Here we search for the pressure that brings the band gap of RuC3Br2O3 (C2/m) to 3.48 eV, to within 0.01 eV. Each trial is a calculation with HSE06+D3 in VASP 6.6.1. Only 0, 2, 4 and 8 GPa are available as settings for the runs, and any answer must be chosen from among them.

The first run is made at 4 GPa and gives a value of 3.43 eV. This is too low, but from a single run we cannot yet tell which way to go, so we make a second run at 0 GPa. It gives 3.55 eV. If we draw a straight line through the two most recent results, it meets the target near 2.3 GPa. We therefore run at 2 GPa, the closest available setting, and get 3.48 eV. That result is close enough to the target, 3.48 eV, and the search ends after three runs.

The table below lists every run described above, in the order in which we carried them out.

| pressure (GPa) | band gap (eV) |
|---|---|
| 4 | 3.43 |
| 0 | 3.55 |
| 2 | 3.48 |